This search goes through 16 crystals of space group F-43m, one at a time, until one shows a maximum zone-centre phonon frequency without LO shift of 1018.60 cm⁻¹ within 30.00 cm⁻¹. Method: PBEsol in VASP. The table gives the mean atomic mass of each candidate, known in advance.

| candidate | mean atomic mass (u) |
|---|---|
| MnNiPtGe | 95.34 |
| LiAgPtSn | 107.15 |
| Li2InCd | 60.28 |
| Na2InSn | 69.88 |
| Cd2AgSn | 112.85 |
| TiInFeCo | 69.37 |
| CsRbNaYCl6 | 54.30 |
| MnCoIrSi | 83.54 |
| Si5SnN8 | 26.51 |
| TaRhWMo | 140.91 |
| KHfTiBiO6 | 57.04 |
| Li6PClO5 | 14.47 |
| CsNaGeF6 | 38.06 |
| LuYMgOs | 119.60 |
| NaHfTiBiO6 | 55.43 |
| AlCoCuRh | 63.09 |

In crystals of space group F-43m, mean atomic mass is a useful guide, since earlier results mostly pair a higher mean atomic mass with a lower maximum zone-centre phonon frequency without LO shift. First candidate: TaRhWMo, with a maximum zone-centre phonon frequency without LO shift of 222.48 cm⁻¹. Since the value is too low, CsRbNaYCl6 is tried next for its lower mean atomic mass of 54.30 u. It gives 289.82 cm⁻¹. That is below the target, so the next candidate should have a lower mean atomic mass: Li6PClO5, whose mean atomic mass is 14.47 u. It gives 1011.39 cm⁻¹. The search ends here, with this crystal as the answer.